Our goal is a crystal with a band gap of 2.531 eV, allowing 0.100 eV either way. There are 11 crystals that contain tin to choose from, and each calculation, done with PBEsol in ABINIT, covers one of them. Before these calculations, the crystal structures had been relaxed with PBE.

The candidates and their known mean atomic mass are as follows.

| candidate | structure | mean atomic mass (u) |
|---|---|---|
| TiFeSn | half-Heusler | 74 |
| Zr2HfNi3Sn3 | Imm2 | 99 |
| ZnIn4SnN6 | Cm | 61 |
| Al2SnPbO6 | Imm2 | 48 |
| SrSn2PbO6 | I-42m | 63 |
| SrSnPb2 | P4/mmm | 155 |
| Cs2SnI3Cl3 | Fmm2 | 97 |
| SnC | zinc blende | 65 |
| ZnSnO2 | R3m | 54 |
| SnSe2 | Pa-3 | 92 |
| SnSiO4 | F-43m | 35 |

Among crystals that contain tin, a higher mean atomic mass has mostly gone with a smaller band gap in earlier results, which tells us where to look.

1. We start with SrSnPb2, which gives 0.000 eV.
2. Being below the target, the result points to a lower mean atomic mass. For SnC (mean atomic mass 65 u), the calculation gave 0.642 eV.
3. This is too low, so a crystal with a lower mean atomic mass is chosen next: SnSiO4, with a mean atomic mass of 35 u. It gives 2.749 eV.
4. From the last two results, a straight line points to a mean atomic mass of about 38 u. Among those left, Al2SnPbO6 is closest with 48 u. The calculation gives 0.702 eV.

At this point the exercise has a clear outcome. Following the rule, the wanted crystal should have a mean atomic mass from 35 u to 48 u, but no untried candidate lies in that interval. Of the crystals we did compute, SnSiO4 came nearest, with 2.749 eV. In all, the search took four runs.